Using SevenNet and SevenNet-l3i5, we sought the biaxial strain in the (010) plane at which the density of Cu5AgPt2 (Cmmm) comes to 12.53 g/cm³, with a tolerance of 0.01 g/cm³. We can run at -1.5, -0.75, 0, +0.75 and +1.5 % and at no other setting.

The run at +1.5 % comes first and gives 12.27 g/cm³.

0 % is run next, because the value is too low and stretching a crystal usually lowers its density. It gives 12.39 g/cm³.

From a straight line through the last two runs, the estimate is -1.75 %. The run at -1.5 %, nearest to it, gives 12.53 g/cm³.

The result is within tolerance, which ends the search after three runs.

Every run, listed in the order it was made:

```
strain (%)  density (g/cm³)
1.5                   12.27
0                     12.39
-1.5                  12.53
```